Which of 9 crystals that contain tellurium has a longitudinal speed of sound of 4.0 km/s, give or take 0.1 km/s? To answer this, we calculate the longitudinal speed of sound of one candidate after another, using MACE-MPA-0 in MACE 0.3.16. Before starting, we gather the mean nearest-neighbour distance of each candidate from earlier calculations in the following table.

| candidate | structure | mean nearest-neighbour distance (Å) |
|---|---|---|
| Zn2Be3CdTe3Se3 | P31m | 2.39 |
| ZnCoTe2 | P3m1 | 2.55 |
| Zn4Cd2Te2SeS3 | Cm | 2.48 |
| W2TeO9 | P-3m1 | 1.92 |
| MgTeO4 | Cmcm | 1.88 |
| CdTe | NiAs type | 3.07 |
| Zn2TeSe | P2 | 2.57 |
| Mg3Te2Se | I-4m2 | 2.71 |
| Sc2TeS2 | Immm | 2.64 |

Among crystals that contain tellurium, earlier results show that the longitudinal speed of sound is mostly lower when the mean nearest-neighbour distance is larger, which gives us a sensible order in which to test the candidates. The first candidate is Sc2TeS2, and the calculation gives 4.8 km/s. Because the value is above the target, we look for a larger mean nearest-neighbour distance and take Mg3Te2Se (2.71 Å). Its result is 4.1 km/s. With this result the search is over, because this crystal is the one being sought.